We want the share of Sn replaced by Hf at which SnC (wurtzite) has a lattice parameter c of 5.80 Å, to within 0.01 Å. The runs below use PET-MAD-S 1.6 in UPET. Keep in mind that the calculations are available at 0, 16.7, 50, 83.3 and 100 % and at no other settings.

Starting at 50 %, we obtain 5.61 Å. The value is below the target. With only one point we cannot tell the direction, so we try 100 %, which gives 4.65 Å. That moved away from the target. We switch to the other side and run at 16.7 %, which gives 5.80 Å. That result is close enough to the target, and the search ends.